# Screening of crystals of two elements for a target electronic permittivity

Target: an electronic permittivity of 3.818, within 0.300, among 15 crystals of two elements. Each candidate is calculated in turn with PBE+D3(BJ) in the unnamed code.

Earlier calculations give the following values of minimum direct gap for the candidates.

```
candidate,structure,minimum direct gap (eV)
V2O5,Pmmn,2.1
ZnSe,P4/nmm,1.6
AlBr3,C2/m,3.7
GeF4,I4/mmm,4.2
CdCl2,P-4m2,3.0
GaS,P6_3mc,1.6
NbCl5,P2_1/c,2.1
WS2,R3m,1.9
MgCl2,R-3m,5.6
HfS2,CdI2 type,1.8
HfCl4,C2/c,3.9
SiS2,Ibam,3.0
TiCl4,C2/c,2.5
AlS,P6_3mc,2.4
BiF5,I4/m,2.3
```

Previous results for crystals of two elements indicate that a larger minimum direct gap mostly comes with a lower electronic permittivity. Candidates were chosen with this in mind.

For GaS, taken first, the electronic permittivity is 6.538. To bring the result down, CdCl2 is calculated next, with a larger minimum direct gap of 3.0 eV. It gives 3.175. A straight line through the last two points meets the target at a minimum direct gap of about 2.7 eV. TiCl4 is taken as nearest, at 2.5 eV, and gives 3.980. This crystal matches the target, so the search is stopped. Total: three runs.